Finding the strain along [001] under uniaxial stress at which Al4GaAs5 (Cm) reaches a chosen mean nearest-neighbour distance

This part asks at which strain along [001] under uniaxial stress the mean nearest-neighbour distance of Al4GaAs5 (Cm) comes to 2.414 Å, with a tolerance of 0.001 Å. To answer this, calculations were run with GFN1-xTB in tblite 0.8.0. It should be kept in mind that runs are possible only at -3, -2, -1 and 0 %.

A first run is made at 0 %, and it gives 2.423 Å.

Because stretching a crystal usually moves its atoms apart, and the value at this point is too high, it makes sense to move to -2 %. This run gave 2.405 Å.

From the last two runs, a straight line would reach the target near -1.0 %. Since the nearest available setting is -1 %, the next run uses it and gives 2.414 Å.

This result is close enough to the target of 2.414 Å, and the search stops after three runs.